The question is which of 10 films with (11-20) faces reaches an ionisation energy of 6.965 eV, give or take 0.040 eV. Each candidate gets its own PBEsol calculation in Quantum ESPRESSO 7.5.

From earlier calculations we already know the band gap for every candidate. The table lists them.

| candidate | crystal structure | film | band gap (eV) |
|---|---|---|---|
| GaInAsN(11-20) | P3m1 | 3.6 Å | 1.4 |
| BeO(11-20) | wurtzite | 4.0 Å | 5.3 |
| InSb(11-20) | wurtzite | 4.6 Å | 1.3 |
| AlGaInP3(11-20) | P3m1 | 7.9 Å | 1.3 |
| SiGe2Sn3(11-20) | P3m1 | 6.4 Å, H-capped | 1.0 |
| InGaZnO4(11-20) | R3m | 8.3 Å | 1.4 |
| NaNbO3(11-20) | R3c | 5.5 Å | 3.3 |
| MgZnTe2(11-20) | P3m1 | 8.8 Å | 2.2 |
| LaAlO3(11-20) | R-3c | 5.4 Å | 3.7 |
| ZnCdTe2(11-20) | – | 9 Å, Te at the surface | 1.6 |

Earlier results for films with (11-20) faces show that those with a larger band gap mostly have a higher ionisation energy. We can use that to guide the choice.

Our first calculation is for NaNbO3(11-20), and it gives 5.822 eV. This is too low. A crystal with a larger band gap is next. This is BeO(11-20), with a band gap of 5.3 eV. It gives 6.956 eV. This one meets the target of 6.965 eV within the tolerance, which makes it the crystal we were after.